Finding a crystal with a chosen formation energy among crystals of space group C2/m that contain tungsten

To find which of 14 crystals of space group C2/m that contain tungsten has a formation energy of -0.2152 eV/atom within 0.0200 eV/atom, I calculated the formation energy for one candidate at a time with PBE in VASP.

From earlier calculations we already know the mean nearest-neighbour distance of each candidate:

| candidate | mean nearest-neighbour distance (Å) |
|---|---|
| W5Mo2 | 2.7500 |
| TiW4 | 2.7313 |
| HfTi2WC4 | 2.1824 |
| CoW3Si6Ge2 | 2.5700 |
| W4Mo | 2.7530 |
| W2MoSi6 | 2.6062 |
| W2Mo5 | 2.7408 |
| NbW6 | 2.7475 |
| TaW3Si6Ge2 | 2.6518 |
| ZrW2N3 | 2.1482 |
| Ni2WMo2 | 2.6038 |
| VWSi4 | 2.5766 |
| VW2Si6 | 2.5833 |
| WP2 | 2.3959 |

Earlier results for crystals of space group C2/m that contain tungsten show that those with a larger mean nearest-neighbour distance mostly have a higher formation energy. That is a useful guide when choosing the next candidate.

For NbW6, the first one tried, the formation energy is -0.0406 eV/atom.

To bring the value down, the next candidate needs a smaller mean nearest-neighbour distance. That is W2MoSi6, with 2.6062 Å, which gives -0.3901 eV/atom.

Fitting a straight line to the last two results gives a mean nearest-neighbour distance of about 2.6769 Å. The remaining candidate closest to that is TaW3Si6Ge2 (2.6518 Å), and it comes out at -0.2383 eV/atom.

We are below the target, so I chose TiW4, which has a larger mean nearest-neighbour distance (2.7313 Å). The calculation gives -0.0676 eV/atom.

So the search ends without a hit. Going by the results so far and the rule that guided the search, the crystal we want should have a mean nearest-neighbour distance between 2.6518 Å and 2.7313 Å, but none of the candidates left untried falls in that window. The closest we got was TaW3Si6Ge2's, at -0.2383 eV/atom, after four runs.